**Finding the share of N replaced by C that gives Ta5NbN3 (Cm) a chosen density**

The density of Ta5NbN3 (Cm) should come to 13.672 g/cm³, within 0.030 g/cm³. The question is which share of N replaced by C achieves this. Runs with PBE in the unnamed code are used to find out. Only 0, 33.3, 66.7 and 100 % can be used. Other settings are not available for runs.

A first calculation at 0 % gives 14.228 g/cm³. No setting lies past the one used first. That first value was too high. The search can therefore move in one direction only. It moves to 66.7 %, which gives 13.857 g/cm³. The last two runs define a straight line. It meets the target near 100 %. The run is made at 100 %, the nearest setting, and gives 13.658 g/cm³. The target is met. The search ends here, after three runs.